Finding the pressure that gives LiInO2 (P4/mmm) a target density

Calculations with rev-vdW-DF2 in Quantum ESPRESSO are used to find the pressure at which LiInO2 (P4/mmm) has a density of 6.583 g/cm³, within 0.040 g/cm³. The set of permitted settings is limited to 0, 5, 10, 15 and 20 GPa.

At 0 GPa, the first run yields 6.147 g/cm³. The current value is too low. Since pressure raises the density, the next run uses 10 GPa, which gives 6.556 g/cm³. This is within the tolerance of the target, and the search ends after two runs.